**Which value of the volume per atom brings Sb (bcc) to the wanted pressure**

My goal was a pressure of 4.5 GPa for Sb (bcc), within 1.0 GPa, by adjusting the volume per atom. I did the calculations in VASP 6.6.1 at the RPBE level. Runs are possible only at 20.532, 24.526, 25.641, 26.756, 27.871 and 30.101 Å³.

Starting at 26.756 Å³, I got a value of 2.2 GPa. The last result was too low, and since a smaller volume means a higher pressure, 20.532 Å³ was the sensible next setting. That run gave 34.3 GPa. The target lies between the results at 20.532 Å³ and 26.756 Å³, so I tried 25.641 Å³, which is between them. It gave 5.2 GPa. This meets the target of 4.5 GPa within the tolerance, and I ended the search after three runs.

Listed in the order I made them, these are all the runs mentioned above.

| volume per atom (Å³) | pressure (GPa) |
|---|---|
| 26.756 | 2.2 |
| 20.532 | 34.3 |
| 25.641 | 5.2 |